Screening crystals that contain nitrogen by transverse speed of sound

Which of 11 crystals that contain nitrogen has a transverse speed of sound of 4.40 km/s, within 0.06 km/s? I calculate the transverse speed of sound with SevenNet-0 in SevenNet 0.13.0, one candidate at a time.

The table below gives the mean atomic mass of each candidate, which is known in advance.

| candidate | structure | mean atomic mass (u) |
|---|---|---|
| Si2PbN4 | I-42d | 46 |
| Gd2TiN3 | Immm | 67 |
| ZrNbCrN3 | Imm2 | 46 |
| ZrSiN2O | Cm | 33 |
| Zr2Hf2TiAlN6 | C2 | 58 |
| Hf2Nb2CrN5 | R3m | 66 |
| Ti2Mo2CN | Imm2 | 52 |
| TiNbN2 | P-6m2 | 42 |
| AsP2N5 | Cm | 26 |
| Ta3Nb2N5 | P-6m2 | 80 |
| ZrHfN2 | C2 | 74 |

Earlier results on crystals that contain nitrogen link a higher mean atomic mass to a lower transverse speed of sound in most cases, and I rely on that when picking candidates.

The first candidate is ZrHfN2. Its transverse speed of sound comes out as 3.06 km/s. The result lies below the target. Next I take Si2PbN4, with a lower mean atomic mass of 46 u, and obtain 3.02 km/s. For Si2PbN4 the result went against the rule of thumb and away from the target. This tells me that more than the mean atomic mass matters, and I go on with the search. Since the value is too low, I choose a crystal with a lower mean atomic mass, namely AsP2N5 at 26 u. Its result is 4.42 km/s. With this crystal I have found the one with 4.40 km/s, after three runs in all.